Here is the question. Which of these 14 crystals that contain antimony has a minimum direct gap of 1.9 eV, within 0.1 eV? We calculate the minimum direct gap one candidate at a time, with r2SCAN in GPAW 26.7.0. The table below lists the formation energy for each candidate. These values come from earlier calculations.

```
candidate	formation energy (eV/atom)
Pb2Sb2Te3S2 (Cm)	-0.284
Al2SbP (P-4m2)	-0.440
Al6SbAs3P2 (Cm)	-0.583
Ga4Sb3As (I-42m)	-0.283
Nb2VSbO10 (Pm)	-2.360
BSbO4 (I-4)	-1.760
Al2Ga3Sb5 (Imm2)	-0.258
In4SbP3 (P-43m)	-0.309
KSbS2 (C2/c)	-0.894
Al2Ga2InSb5 (Cm)	-0.253
Al2InSb3 (I-4m2)	-0.256
ZnInSbTe (R3m)	-0.371
K6SbPTe8 (Amm2)	-0.790
GaIn2Sb3 (Cc)	-0.232
```

Earlier results give us a hint for crystals that contain antimony. Those with a higher formation energy mostly have a smaller minimum direct gap. We let this guide the choice.

The first candidate is GaIn2Sb3. Its minimum direct gap comes out at 0.2 eV.

The value is below the target. Next comes a crystal with a lower formation energy: BSbO4, at −1.760 eV/atom. Its result is 3.8 eV.

Draw a straight line through the last two results. It puts the target at a formation energy of about −0.954 eV/atom. Of the crystals left, KSbS2 comes nearest, at −0.894 eV/atom. It gives 1.9 eV.

That is close enough to the target. This crystal is the one, and it took three runs to find.